The aim is to find the pressure that brings the density of SrS (rock salt) to 3.921 g/cm³ within 0.010 g/cm³, using PBEsol calculations performed in VASP 6.6.1. The available runs are restricted to the settings 0, 1, 2, 3 and 4 GPa.

A first calculation at 0 GPa gives 3.724 g/cm³.

As the current value is too low and pressure raises the density, the search moves to 2 GPa. The result there is 3.856 g/cm³.

From the last two runs, a linear estimate puts the target at approximately 3.0 GPa. The next run is therefore at 3 GPa, the nearest setting available, and gives 3.917 g/cm³.

The value is within the tolerance of the target, so the search stops here, after three runs in total.